We looked for the biaxial strain in the (0001) plane that brings the minimum direct gap of In2SeS (P-6m2) to 0.269 eV, with a tolerance of 0.030 eV, using PBEsol+D3(BJ) in GPAW. All crystal structures come from an earlier relaxation with PBE+D3(BJ). The calculations could be done at -1.5, -0.75, 0, +0.75 and +1.5 % only.

The first run, at -1.5 %, gives 0.668 eV. The value from the first run, at the extreme setting, was too high. With only one direction left to go, we moved on to -0.75 %. This run gave 0.536 eV. Following a straight line through the two latest points, the target should be at roughly +0.77 %. At +0.75 %, the closest setting available, we get 0.274 eV. That lies within the tolerance of the target, so no more runs are needed.